Search among 12 crystals that contain beryllium for a density of 7.580 g/cm³, within 0.200 g/cm³. Each candidate is calculated separately with PBE, using VASP 6.6.1.

Known in advance for every candidate: the mean atomic mass.

```
candidate,mean atomic mass (u)
Be3B (Cu3Au type),9.46
Zr2BeMo3 (P-4m2),79.89
BeAl2 (P6_222),20.99
Be2Sb (P6/mmm),46.59
BeTe (Pmma),68.31
BeCdO2 (Fmm2),38.36
NaBeH2 (Immm),8.50
KBe5C2 (P6/mmm),13.52
Sr3Be4 (Pm-3m),42.70
Be3H2 (P-3m1),5.81
Be4Os (I4/mmm),45.26
Be3SbN (Pm-3m),32.56
```

Within crystals that contain beryllium, earlier results show that candidates with a higher mean atomic mass mostly have a higher density. The next candidate is chosen accordingly.

NaBeH2 is calculated first and gives 1.291 g/cm³. The value is below the target. The next candidate, BeTe, has a higher mean atomic mass of 68.31 u and yields 5.811 g/cm³. Too low, so a higher mean atomic mass is chosen: Zr2BeMo3, at 79.89 u. Result: 7.585 g/cm³. This is the crystal that was looked for. The search took three runs.